Among 12 crystals of space group Cmmm that contain oxygen, we look for one with a band gap of 1.576 eV, within 0.100 eV. The band gap is calculated for one candidate at a time with PBE in GPAW. Earlier calculations already provide the formation energy of each candidate, as listed below.

```
candidate   formation energy (eV/atom)
BaSrHf2O6                        -3.30
Nb2O5                            -2.67
MoPbO4                           -1.49
La2ScAl3O9                       -3.09
ZrTiO4                           -3.17
SiGeSn2O8                        -1.77
NbRuO4                           -1.82
IrSnO4                           -1.13
MoSnO4                           -1.65
InSbTe2O2                        -0.59
Hf3TiO8                          -3.20
Ba3Zr2HfO9                       -3.30
```

Among crystals of space group Cmmm that contain oxygen, a higher formation energy has mostly gone together with a smaller band gap in earlier results, and the search makes use of this.

The first candidate is Ba3Zr2HfO9, whose band gap comes out at 3.240 eV.

The last result lies above the target, which calls for a higher formation energy. The candidate NbRuO4, at -1.82 eV/atom, yields 0.000 eV.

Joining the last two results with a straight line points to a formation energy near -2.54 eV/atom. The closest remaining candidate is Nb2O5, at -2.67 eV/atom, which yields 1.528 eV.

That result lies within the tolerance, which makes this crystal the one being sought. The search ends after three runs.